The lattice parameter a of Al2InAs3 (P3m1) depends on the share of As replaced by P. Target: 4.02 Å, tolerance 0.01 Å. Each run is a PBEsol calculation in VASP 6.6.1. The calculations cover 0, 33.3, 50, 83.3 and 100 %. No other settings are available.

We begin at 100 % and get 3.95 Å. The first run used a setting at the end of the range. Its result was too low. Only settings on one side remain. The next run uses 83.3 %. It gives 3.98 Å. A straight line through the last two runs reaches the target at about 61 %. The nearest available setting is 50 %. It gives 4.02 Å. This falls within the tolerance, and the search is done.